At which strain along [010] under uniaxial stress does the density of Cd2AsPTe6 (Cm) reach 5.977 g/cm³, within 0.005 g/cm³? We answer this with PBE+D3(BJ) calculations in Quantum ESPRESSO 7.5. Runs are possible only at -1.5, -0.75, 0, +0.75 and +1.5 %, so the answer is limited to these settings.

At 0 %, the first result is 5.968 g/cm³. The current result is too low, and stretching a crystal usually lowers its density. The search accordingly continues with -1.5 % and obtains 6.013 g/cm³. The target sits between the runs at -1.5 % and 0 %. At -0.75 %, between them, the value is 5.991 g/cm³. Between the neighbouring settings -0.75 % and 0 %, the result passes 5.977 g/cm³, but neither setting lands within the tolerance. The best available is 0 %, which gives 5.968 g/cm³. Interpolating linearly between the two results gives an estimate of about -0.29 %.